## Adjusting shear strain between [100] and [001] to reach a set maximum zone-centre phonon frequency without LO shift for TiCu (P4/nmm)

For TiCu (P4/nmm), the shear strain between [100] and [001] that gives a maximum zone-centre phonon frequency without LO shift of 274.6 cm⁻¹, within 0.7 cm⁻¹, is sought here with EAM in LAMMPS. The accessible settings are limited to 0, +1.5, +3 and +4.5 %, and no intermediate values can be run.

A first run at 0 % yields 266.9 cm⁻¹.

Because the opening run used the extreme setting and fell short of the target, the remaining options all lie on one side of it. Next in line is +3 %, with a result of 275.0 cm⁻¹.

Here the result falls within the tolerance, which concludes the search.

An interpolation between the runs places exactly 274.6 cm⁻¹ at about +2.85 %.